Finding the strain along [001] under uniaxial stress that gives MgSiSnO5 (Amm2) a chosen mean nearest-neighbour distance

For MgSiSnO5 (Amm2), the mean nearest-neighbour distance depends on the strain along [001] under uniaxial stress. The search seeks a mean nearest-neighbour distance of 1.874 Å, within 0.001 Å. The calculations use UPET with PET-MAD-S 1.6. The possible settings are 0, +0.8, +1.6 and +2.4 %. Values between them were not calculated.

The search starts at +0.8 %. This gives 1.867 Å. So far the value was too low. The search moved to +1.6 % because stretching a crystal usually moves its atoms apart. This run gave 1.871 Å. The last two runs define a straight line. It meets the target at about +2.20 %. The next run is at +2.4 %, the nearest setting. The result is 1.874 Å. This is close enough to the target. The search took three runs in all.

The following table summarizes the runs. Their order is the order in which they were made.

| strain (%) | mean nearest-neighbour distance (Å) |
|---|---|
| 0.8 | 1.867 |
| 1.6 | 1.871 |
| 2.4 | 1.874 |